## Searching crystals that contain calcium for a target effective hole mass

Which of 13 crystals that contain calcium has an effective hole mass of 1.08 mₑ, to within 0.04 mₑ? The effective hole mass is calculated for one candidate at a time, with LDA in SIESTA 5.4.2.

For each candidate the minimum direct gap is known from earlier work, and the values are shown below.

```json
[
  {"candidate": "Ca2PI (P3m1)", "minimum direct gap (eV)": 2.08},
  {"candidate": "CaZn2P2 (P-3m1)", "minimum direct gap (eV)": 1.12},
  {"candidate": "NaCaP (P-62m)", "minimum direct gap (eV)": 1.24},
  {"candidate": "CaPbSe2 (R-3m)", "minimum direct gap (eV)": 1.38},
  {"candidate": "Ca2In2O5 (C2/c)", "minimum direct gap (eV)": 1.04},
  {"candidate": "CaLi6Cl8 (Fm-3m)", "minimum direct gap (eV)": 6.17},
  {"candidate": "BaCaZr2O6 (I-42m)", "minimum direct gap (eV)": 3.71},
  {"candidate": "CaZn2As2 (P-3m1)", "minimum direct gap (eV)": 0.55},
  {"candidate": "Ca2MgS3 (P-3m1)", "minimum direct gap (eV)": 3.16},
  {"candidate": "SrCaTi2O6 (Amm2)", "minimum direct gap (eV)": 2.32},
  {"candidate": "SrCaO2 (Pnma)", "minimum direct gap (eV)": 3.12},
  {"candidate": "BaCa2Sb2 (P-3m1)", "minimum direct gap (eV)": 1.55},
  {"candidate": "Ca3Ga2Cl2O5 (I4/mmm)", "minimum direct gap (eV)": 3.66}
]
```

Previous work on crystals that contain calcium shows that a larger minimum direct gap mostly comes with a larger effective hole mass, which gives us a sensible order in which to try the candidates.

We start with BaCaZr2O6. Its effective hole mass is calculated to be 1.22 mₑ. Since the value is too high, we try SrCaO2, whose minimum direct gap is smaller at 3.12 eV. The result is 1.22 mₑ. To bring the value down, we pick a crystal with a smaller minimum direct gap: SrCaTi2O6, at 2.32 eV. This gives 1.17 mₑ. From a straight line through the two most recent results, we need a minimum direct gap of about 0.88 eV. Ca2In2O5, with 1.04 eV, is the closest of the remaining candidates and gives 0.67 mₑ. The last two results, joined by a straight line, point to a minimum direct gap near 2.09 eV. We therefore try Ca2PI (2.08 eV), the nearest remaining candidate, and obtain 1.07 mₑ. This is the crystal we were looking for, so the search stops here.